The question is which pressure brings the volume per atom of Si2GeO6 (C222) to 13.662 Å³ within 0.070 Å³. I calculate this with r2SCAN in VASP. I can give results for 0, 3, 6, 9 and 12 GPa only, since these are the settings at which runs are possible.

The run at 0 GPa comes first and gives 14.620 Å³. Because pressure lowers the volume per atom and the current value is too high, the next setting to try is 3 GPa. It gives 14.279 Å³. Drawing a straight line through the last two results, I expect the target at about 8.4 GPa. At 9 GPa, the nearest setting, I get 13.627 Å³. This is within the tolerance, so I stopped after three runs.